Searching crystals of three elements for a given Young's modulus

This search looks for a crystal with a Young's modulus of 505.27 GPa, within 10.00 GPa, among 10 crystals of three elements. The Young's modulus is calculated with PET-OMat-S in UPET, one candidate at a time. Each candidate has a mean nearest-neighbour distance from earlier calculations. These values are collected in the following table.

\begin{tabular}{lrr}
\hline
candidate & structure & mean nearest-neighbour distance (Å) \\
\hline
LiCrTe2 & P-3m1 & 2.8103 \\
Co2Rh2Ru & I4/mmm & 2.5601 \\
ScHfNi4 & F-43m & 2.5768 \\
Ti2NbRu3 & P4/mmm & 2.6728 \\
MgNiTe4 & P2\_1/c & 2.6797 \\
In2NiPd & C2/m & 2.6884 \\
Ta4WN5 & P-6m2 & 2.2193 \\
Nb2CoCu & Pm & 2.6188 \\
Ti4Ir7Ge6 & Im-3m & 2.5956 \\
YNi2Pt3 & Cmmm & 2.6211 \\
\hline
\end{tabular}

For crystals of three elements, earlier results show a trend. Where the mean nearest-neighbour distance is larger, the Young's modulus is mostly lower. The choice of candidates follows this trend.

Candidate one is ScHfNi4. It yields 177.47 GPa. The result lies below the target. The search moves to a smaller mean nearest-neighbour distance. The next candidate is Ta4WN5, with 2.2193 Å. It yields 509.93 GPa. This is the crystal the search was looking for. It was found after two runs.